# Finding the biaxial strain in the (001) plane that gives Al2GaAs3 (Imm2) a target minimum direct gap

For Al2GaAs3 (Imm2), we look for the biaxial strain in the (001) plane that gives a minimum direct gap of 1.10 eV within 0.02 eV, using rev-vdW-DF2 calculations in CP2K 2026.2. Before these calculations, we relax the crystal structures with PBEsol. The setup permits runs at 0, +1, +2 and +3 %. No intermediate or further settings enter the calculation.

The first run, at 0 %, gives 1.37 eV. An extreme setting opens the search, and its result exceeds the target. The remaining candidates therefore all lie on one side. The protocol now runs +1 % and records 1.23 eV.

A straight line through the two latest runs points to about +1.9 %. The closest available setting, +2 %, returns 1.09 eV. With 1.09 eV at +2 %, we reach the target of 1.10 eV. We stop after three runs.